The biaxial strain in the (0001) plane that gives BaTiO3 (R3m) a chosen in-plane stress

The task is to find the biaxial strain in the (0001) plane that brings the in-plane stress of BaTiO3 (R3m) to −5.069 GPa, within 0.400 GPa. Each run uses PBE in VASP. Only the settings -1.6, -0.8, +0.8 and +1.6 % are available for this search.

Starting at −0.8 %, the calculation gives −2.325 GPa. The current value is too high. It is known that more stretching needs more tensile stress. This points the search to −1.6 %, and the run there gives −4.883 GPa. This lies within the tolerance, so the search stops here.